The question is which biaxial strain in the (0001) plane gives Cs2O (R-3m) a mean nearest-neighbour distance of 2.7923 Å, within a tolerance of 0.0020 Å. Each step is a calculation with PBEsol, carried out in Quantum ESPRESSO 7.5. Because runs can only be performed at -1.5, 0, +1.5 and +3 %, the question comes down to choosing among these settings.

A first calculation at 0 % yields 2.8061 Å. It is known that stretching a crystal usually moves its atoms apart. Since the value found so far is too high, the search shifts accordingly to −1.5 %, where the result is 2.7910 Å. The run at −1.5 % gives 2.7910 Å, close enough to 2.7923 Å. The search is complete. Interpolation suggests that precisely 2.7923 Å corresponds to a setting of about −1.37 %.